Picking out a crystal with the right formation energy from crystals of space group Imm2

We have 9 crystals of space group Imm2, and we want to find one with a formation energy of -0.9457 eV/atom, within 0.0400 eV/atom. The formation energy is calculated with PET-MAD-S 1.6+D3(BJ) in UPET 0.3.1, one candidate at a time.

For each candidate, the volume per atom is already known from earlier calculations. The table that follows lists them.

| candidate | volume per atom (Å³) |
|---|---|
| YSc2Ga2N5 | 11.3 |
| Al5As3P2 | 21.6 |
| Mg4HgTe5 | 33.4 |
| YSc2In2N5 | 12.4 |
| In3Sb2As | 32.1 |
| Cs3Rb2Ca2As3 | 37.2 |
| W3MoSe2S6 | 18.6 |
| InB3N4 | 11.6 |
| YSc2Al2N5 | 10.8 |

When we choose among the candidates, a pattern from earlier results helps. In crystals of space group Imm2, those with a larger volume per atom mostly also have a higher formation energy. We begin the search with YSc2In2N5. The result is -1.3117 eV/atom. Too low. So the next pick has a larger volume per atom. W3MoSe2S6, with 18.6 Å³, gives -0.9295 eV/atom. This lies close enough to -0.9457 eV/atom, so the search ends with this crystal after two runs.